Finding the biaxial strain in the (001) plane at which ZrHf3O8 (Amm2) reaches a target minimum direct gap

To determine at which biaxial strain in the (001) plane the minimum direct gap of ZrHf3O8 (Amm2) comes to 6.738 eV (within 0.030 eV), we performed a series of HISS calculations with the unnamed plane-wave code. Structural relaxation preceded these calculations and was done with r2SCAN. Runs can be carried out only at 0, +1, +2 and +3 %, with no intermediate settings.

At 0 %, the initial run returns 7.111 eV. With the first run placed at one end of the range of settings and its result too high, all remaining candidates lie on a single side. Among them, +2 % comes next, and it gives 6.720 eV. With this result inside the tolerance, the search stops, having taken two runs in total. An exact value of 6.738 eV would correspond, by interpolation, to about +1.91 %.